A search over crystals that contain silicon for a given estimated Vickers hardness

Using r2SCAN in VASP, the estimated Vickers hardness of 15 crystals that contain silicon is calculated one at a time until one comes to 6.6 GPa, within 0.5 GPa.

The table below lists the volume per atom for each candidate, taken from earlier calculations.

```
candidate            volume per atom (Å³)
Si5Ge2Sn (Amm2)                    22.390
Si13Ge (R3)                        20.277
Si3Sn (P3m1)                       23.551
SiC3 (Imm2)                         8.094
SiGe (wurtzite)                    21.389
Si3C (Imm2)                        14.846
SiGe (I2_12_12_1)                  21.345
SiGe (P-3m1)                       21.346
Si3Ge (Fmm2)                       21.848
Si5GeSn2 (Amm2)                    23.721
Si5Sn3 (Amm2)                      25.114
Al2InSi3C3N3 (P31m)                11.054
Si5GeSn2 (P-42m)                   23.765
SiGe2 (C2/m)                       21.812
Si2Ge (P3m1)                       20.919
```

The choice was guided by earlier results for crystals that contain silicon, where those with a larger volume per atom mostly had a lower estimated Vickers hardness.

I started with Si2Ge, which gave 10.0 GPa.

Too high, so the search moved to a larger volume per atom. The next candidate, Si5Ge2Sn with 22.390 Å³, gave 8.6 GPa.

A linear estimate from the last two results points to a volume per atom of about 24.491 Å³. I took Si5Sn3, the nearest of those left with 25.114 Å³, and got 6.5 GPa.

Since that is close enough to 6.6 GPa, this crystal is the one the search was meant to find, and the search ends after three runs.